We set out to find which of 12 crystals that contain zinc has an elastic constant C13 of 31 GPa, within 3 GPa, calculating the elastic constant C13 with PET-MAD-S 1.6+D3(BJ) in UPET for one candidate at a time.

As a starting point, the mean nearest-neighbour distance of each candidate, obtained in earlier calculations, is given in the table below.

```
candidate,structure,mean nearest-neighbour distance (Å)
Zn3HgS4,P3m1,2.3457
ZnMoN2,P6_3/mmc,2.1190
ZnSe,R3m,2.4387
ZnTe,R3m,2.6269
ZnHgBiI,P3m1,2.7309
ZnSiN2,R3m,1.7713
Zn2Cd4TeS5,P3m1,2.4497
ZnCd4Te3Se2,R3m,2.6542
ZnHgTeSe,R3m,2.5914
ZnS,R3m,2.3219
ZnPbTeSe,R3m,2.6826
ZnGeS3,R3c,2.3258
```

Among crystals that contain zinc, a larger mean nearest-neighbour distance has generally gone together with a lower elastic constant C13 in earlier results, so the search was steered accordingly. We began with ZnSe and obtained an elastic constant C13 of 37 GPa. With the value above the target, we moved to Zn2Cd4TeS5, whose mean nearest-neighbour distance of 2.4497 Å is larger, and found 43 GPa. The result for Zn2Cd4TeS5 moved away from the target, contrary to the rule of thumb, so the mean nearest-neighbour distance is evidently not all that counts. We continued the search from there. Since the value lay above the target, the next candidate was ZnHgTeSe, which has a larger mean nearest-neighbour distance of 2.5914 Å, and its calculation returned 35 GPa. Following a straight line through the previous two results, we looked for a mean nearest-neighbour distance near 2.6623 Å. The best match left was ZnCd4Te3Se2, with 2.6542 Å, and it gave 30 GPa. With this result the sought crystal had been found, and no further candidates were examined.